### Finding the biaxial strain in the (11-20) plane that gives InCuO2 (P6_3/mmc) a target maximum zone-centre phonon frequency without LO shift

This brief looks for the biaxial strain in the (11-20) plane at which InCuO2 (P6_3/mmc) has a maximum zone-centre phonon frequency without LO shift of 660 cm⁻¹, to within 3 cm⁻¹. The calculations use PBE and are run with VASP. For reference, the available settings are -1.6, -0.8, 0, +0.8 and +1.6 %, and no others.

The search starts at 0 %, with a result of 678 cm⁻¹.

This is too high. One run does not show which way to go, so a second run is made at +0.8 %. It gives 661 cm⁻¹. With this, the target of 660 cm⁻¹ is reached within the tolerance, and no further runs are needed.